One at a time, 10 crystals that contain strontium are examined with r2SCAN in the unnamed plane-wave code to find a crystal whose elastic constant C33 comes to 108.0 GPa, within 10.0 GPa.

For each candidate, the formation energy is already known from previous calculations:

\begin{tabular}{lrr}
\hline
candidate & structure & formation energy (eV/atom) \\
\hline
Sr2HfNbO6 & P4/mmm & -3.320 \\
BaSrAsCl & P4/mmm & -1.939 \\
BaSrPCl & P4/mmm & -1.882 \\
RbSr2AsBr2 & P-6m2 & -1.855 \\
Ba2SrRuO6 & R-3 & -2.348 \\
SrMnTeO6 & P312 & -2.052 \\
BaSrBiCl & P4/mmm & -1.757 \\
BaSrHfTiO6 & P4/nmm & -3.513 \\
Sr2AgSbO6 & I4/m & -1.914 \\
BaSrSbCl & P4/mmm & -1.856 \\
\hline
\end{tabular}

The choice of candidates is guided by a trend seen in earlier results for crystals that contain strontium, in which a higher formation energy is mostly accompanied by a lower elastic constant C33.

Beginning with Sr2HfNbO6, the elastic constant C33 is found to be 357.0 GPa.

The result exceeds the target, and the search turns to a higher formation energy. The choice is RbSr2AsBr2, at −1.855 eV/atom, which yields 50.1 GPa.

The target should lie near a formation energy of −2.131 eV/atom, by a straight line through the last two results. SrMnTeO6 has −2.052 eV/atom, the nearest value left. The calculation gives 126.2 GPa.

A linear estimate from the last two results gives a formation energy of about −2.005 eV/atom. BaSrAsCl is nearest among those left. Its formation energy is −1.939 eV/atom, and it gives 102.7 GPa.

With this value close to 108.0 GPa, the search has found its crystal after four runs.